Calculations with PBEsol in GPAW were used to find at which share of S replaced by Se the band gap of ZrHfS4 (single layer) came to 1.02 eV, within 0.03 eV. At no setting other than 0, 25, 50, 75 and 100 % was a run possible.

A first calculation at 25 % yielded 0.74 eV. The result fell short of the target, but one run alone did not indicate the direction. A second run at 75 % gave 0.36 eV. That step had been in the wrong direction, and the search turned to 0 %, where the result was 1.01 eV. With this value inside the tolerance, the search was complete after three runs.